Calculations with non-SCC DFTB+LJ in DFTB+ are used to find the thickness of a hydrogen-capped film with (110) faces for which C (diamond) attains a band gap of 9.6 eV, to within 0.1 eV. The settings considered here are restricted to 3.8, 5, 6.3 and 7.5 Å.

At 5 Å, a value of 8.9 eV is obtained.

As the value lies below the target and one run alone does not indicate the trend, 3.8 Å is tried next, giving 9.6 eV.

With this value, the target of 9.6 eV is met within the tolerance, so the search was ended after two runs.